For In2AgAuPd2 (P3m1), we looked for the biaxial strain in the (11-20) plane at which the density was 11.979 g/cm³, give or take 0.010 g/cm³. We ran PET-OMAD-S in UPET at one setting after another. We could only run calculations at -0.8, 0, +0.8 and +1.6 %, so we limited the search to these settings.

We started at 0 % and got 12.157 g/cm³. We were too high at this stage. Since stretching a crystal usually lowers its density, we moved to +0.8 %, on the side that should correct this. That run gave 12.063 g/cm³. Using a linear estimate from the last two runs, we expected the target at about +1.51 %. The run at +1.6 %, the nearest available setting, gave 11.973 g/cm³. That result fell within the tolerance of the target, and we ended the search after three runs.